For BN (R3m), I'm looking for the strain along [11-20] under uniaxial stress that gives a volume per atom of 9.27 Å³ ± 0.01 Å³, using GFN1-xTB in tblite 0.8.0. The settings we could run are -2, -1, 0, +1 and +2 %. Nothing in between was computed.

At −2 % the result is 9.13 Å³. Stretching a crystal usually gives it more volume. Given that the value is too low, −1 % is the sensible next setting, and it gives 9.19 Å³.

Drawing a straight line through the last two results puts the target near +0.3 %. I ran the nearest setting, 0 %, and got 9.24 Å³. The last two runs, joined by a straight line, hit the target at roughly +0.6 %. +1 % is the nearest setting I can use, and it gives 9.31 Å³. Neither 0 % nor +1 % gets within the tolerance, although the target of 9.27 Å³ lies between their results and the two settings are neighbours. Closest result: 9.24 Å³, from 0 %. By linear interpolation the target corresponds to about +0.4 %.